### A hunt through crystals that contain osmium for a given density

Which of 13 crystals that contain osmium has a density of 14.21 g/cm³, within 0.30 g/cm³? We calculate the density for one candidate at a time, with PBEsol in the unnamed code.

The mean atomic mass of every candidate is already known. The table lists it.

| candidate | mean atomic mass (u) |
|---|---|
| OsTeSe (Pmn2_1) | 132.27 |
| SrCdOsO4 (I4mm) | 64.89 |
| OsO2 (rutile) | 74.08 |
| SrZnOsO4 (I4mm) | 58.18 |
| LiOsSn2O6 (Fm-3m) | 53.06 |
| HfOs (CsCl type) | 184.36 |
| LiOsPb2O6 (Fm-3m) | 70.76 |
| Sr2GaOsO6 (Fm-3m) | 53.12 |
| TiOs (CsCl type) | 119.05 |
| Nb3Os (Pm-3n) | 117.24 |
| ZrOs (CsCl type) | 140.73 |
| OsP2 (Pnnm) | 84.06 |
| SrMgOsO4 (I4mm) | 52.31 |

Earlier results for crystals that contain osmium show a pattern. Those with a higher mean atomic mass mostly have a higher density. This guides the choice of the next candidate.

OsTeSe comes first. It gives 10.73 g/cm³. Too low. HfOs has a higher mean atomic mass, namely 184.36 u, so it comes next. It gives 18.26 g/cm³. Draw a straight line through the last two points. It reaches the target at a mean atomic mass of roughly 156.34 u. ZrOs, at 140.73 u, is the closest match left. It gives 13.65 g/cm³. The search ends here without a match. Going by the results so far and the rule behind the search, the wanted crystal should have a mean atomic mass between 140.73 u and 184.36 u. None of the untried candidates falls in that range. The closest result came from ZrOs, at 13.65 g/cm³.